This section asks which pressure gives PbI2 (CdI2 type) a density of 6.55 g/cm³, within 0.07 g/cm³. Each run is an r2SCAN+rVV10 calculation in the unnamed code. The calculations are limited to a fixed set of settings, namely 0, 0.9, 2.1, 4.2, 4.5, 9, 15, 22.5 and 30 GPa.

The first run, at 0 GPa, gives 6.03 g/cm³.

So far the value is too low. Since pressure raises the density, the next run moves to the side that this points to, with 0.9 GPa, and gives 6.34 g/cm³.

From a linear estimate based on the last two runs, the target lies at about 1.51 GPa. Running at 2.1 GPa, the nearest available setting, yields 6.67 g/cm³.

No available setting works here. The neighbouring settings 0.9 GPa and 2.1 GPa bracket the target of 6.55 g/cm³, yet both miss it by more than the tolerance. The closest result comes from 2.1 GPa, at 6.67 g/cm³. Drawing a straight line between the two results puts the target at roughly 1.66 GPa.